**Control of the volume per atom of Cu3Ag3Sn2 (Pmm2) through the biaxial strain in the (100) plane**

The question here is at which biaxial strain in the (100) plane the volume per atom of Cu3Ag3Sn2 (Pmm2) reaches 16.32 Å³, within 0.01 Å³. I answered it with PET-MAD-S 1.6 calculations in UPET. Only a fixed set of settings could be run, namely -1.5, -1, -0.5 and 0 %.

My first calculation was made at 0 % and gave 16.54 Å³. It is known that stretching a crystal usually gives it more volume. Because the current value was too high, this pointed to -0.5 % as the next setting, and the run there gave 16.46 Å³. The last two runs, joined by a straight line, point to about -1.38 %. I therefore calculated at -1.5 % and obtained 16.32 Å³. The result meets the target of 16.32 Å³ within the tolerance, which ended the search after three runs.